Consider 8 films that contain palladium. Using LDA in SIESTA 5.4.2, we calculate the net spin moment per atom candidate by candidate until one reaches 1.1 μB within 0.1 μB.

Earlier calculations give the density of states near the Fermi level of each candidate, as listed in the table below.

```
candidate,crystal structure,film,DOS within 0.2 eV of the Fermi level (states/eV per atom)
Co3Pd2(0001),–,"10 Å, Pd at the surface",1.1
CoNi2Pd3(100),C2/m,6.4 Å,1.4
CoNiPd2(110),Pmmm,4.3 Å,1.5
FeNiPd(010),Imm2,3.5 Å,1.4
Ni3PdPt(100),–,"8 Å, Pd at the surface",1.6
MnPdGe(10-10),P-62m,16.0 Å,0.4
Fe2PdPt(110),Pmmm,4.3 Å,0.9
NiPd(11-20),R-3m,4.0 Å,1.9
```

Earlier results for films that contain palladium show that density of states near the Fermi level and net spin moment per atom mostly move in opposite directions, so that a higher density of states near the Fermi level tends to go with a smaller value of net spin moment per atom. We use this to guide the choice among the candidates.

The first candidate is CoNi2Pd3(100), and its net spin moment per atom comes out as 0.7 μB. This is too low, so we turn to a crystal with a lower density of states near the Fermi level: Fe2PdPt(110), whose density of states near the Fermi level is 0.9 states/eV per atom. It gives 1.7 μB. If the last two results are joined by a straight line, the target falls at a density of states near the Fermi level of about 1.2 states/eV per atom. The remaining candidate closest to this is Co3Pd2(0001), with 1.1 states/eV per atom, and we find 1.1 μB. The result meets the condition, so this is the crystal sought, found after three runs.